### Finding a crystal with a target elastic constant C44 among crystals of two elements

The task: among 10 crystals of two elements, find one with an elastic constant C44 of 66 GPa, within 4 GPa. Each candidate takes an r2SCAN+SOC calculation in the unnamed code, run one after another.

Each candidate's volume per atom is known from earlier calculations and is shown below.

```
candidate,structure,volume per atom (Å³)
ZrZn2,cubic Laves,16.490
NbZn2,cubic Laves,14.723
LuIn3,Cu3Au type,23.662
SnTe,rock salt,32.290
CdS,wurtzite,25.377
InAs,rock salt,22.921
GeO2,P4_12_12,14.719
HfN,rock salt,11.569
InN,rock salt,12.605
WO3,ReO3 type,13.663
```

Earlier results show a rule for crystals of two elements: if the volume per atom is larger, the elastic constant C44 is mostly lower. The choice follows this rule.

1. First comes InAs: 23 GPa.
2. That is too low, so the next crystal should have a smaller volume per atom: ZrZn2, with 16.490 Å³. It gives 59 GPa.
3. Draw a straight line through the last two results: it reaches the target at a volume per atom of about 15.240 Å³. Among those left, NbZn2 with 14.723 Å³ is nearest. Its result is 93 GPa.

Here the search finds nothing. Going by the results and by the rule that guided the search, the volume per atom of the wanted crystal should lie between 14.723 Å³ and 16.490 Å³. No untried candidate has a volume per atom in that range. Of all results, the one for ZrZn2 came closest, at 59 GPa.